Young's modulus among crystals that contain gallium

Which of these 13 crystals that contain gallium reaches a Young's modulus of 89.73 GPa? A miss of up to 4.00 GPa is allowed. We compute the Young's modulus of one candidate after another, using PET-OMAD-S in UPET. Earlier calculations give the mean nearest-neighbour distance of each candidate. They are listed below.

| candidate | structure | mean nearest-neighbour distance (Å) |
|---|---|---|
| GaAgSe2 | I-42d | 2.4700 |
| CaLi3GaTe4 | P-43m | 2.7295 |
| Al7GaAs4P4 | Pmm2 | 2.3971 |
| GaCuBTe4 | I-4 | 2.3759 |
| Ga4PN3 | P-43m | 2.0317 |
| Ga2PdSi2 | P-3m1 | 2.4781 |
| AlGa3As2P2 | Pm | 2.3813 |
| Al2GaP2N | I-4m2 | 2.1549 |
| GaInSe3 | P6_3/mmc | 2.5865 |
| AlGa2In3As3P3 | Cm | 2.4718 |
| GaCuSe2 | I-42d | 2.3945 |
| Ga2InP3 | I-4m2 | 2.3950 |
| ZnGa2Te4 | I-4 | 2.6362 |

For crystals that contain gallium, earlier results link mean nearest-neighbour distance and Young's modulus. Where the mean nearest-neighbour distance is larger, the Young's modulus is mostly lower. That steers the search. We begin with AlGa3As2P2. It gives 102.30 GPa. A larger mean nearest-neighbour distance should bring the value down. So we try Al7GaAs4P4, at 2.3971 Å. The result is 99.08 GPa. The result is above the target. We move to GaAgSe2, with a larger mean nearest-neighbour distance of 2.4700 Å. Its result is 42.44 GPa. Consider where the search has led. The rule we followed, together with the results, puts the mean nearest-neighbour distance of the wanted crystal between 2.3971 Å and 2.4700 Å. We have no untried candidate in that range, so the search stops. Of all the results, that of Al7GaAs4P4 came nearest, at 99.08 GPa.